The question is which of 14 crystals of three elements has a volume per atom of 15.35 Å³, within 0.60 Å³. The volume per atom is calculated for one candidate at a time with SevenNet-0 in SevenNet. For every candidate, the known mean atomic mass is given in the following table.

```
candidate                  mean atomic mass (u)
Fe2Ni3Pt3 (P4mm)                            109
LaCuO2 (R-3m)                                59
Sr5Zr3Si8 (C2)                               59
NbWMo2 (Heusler)                            117
WSiGe (Amm2)                                 95
MgZnTe2 (P4/mmm)                             86
Li8I7Cl (Fm-3m)                              61
Ti2SO (Imm2)                                 36
CsPbI3 (Pnma)                               144
BaZrO3 (cubic perovskite)                    55
Pb2P2O7 (Fd-3m)                              53
NdCuO3 (cubic perovskite)                    51
SiGe4Sn3 (P3m1)                              84
MgTaO3 (cubic perovskite)                    51
```

Guiding the choice is a trend seen in earlier results for crystals of three elements, where a higher mean atomic mass mostly goes with a larger volume per atom.

For CsPbI3, the first candidate, the volume per atom comes out as 49.44 Å³.

This is too high, so a crystal with a lower mean atomic mass is next: Ti2SO, with 36 u. It gives 12.83 Å³.

Since the result is below the target, the next candidate has a higher mean atomic mass. The choice is MgTaO3 (51 u), which gives 12.84 Å³.

Too low. Next comes LaCuO2, whose mean atomic mass is higher, at 59 u, and its result is 18.30 Å³.

The last two results, joined by a straight line, point to a mean atomic mass near 55 u. Next is BaZrO3, whose mean atomic mass of 55 u is closest, and it gives 15.40 Å³.

Thus the crystal being looked for is found after five runs.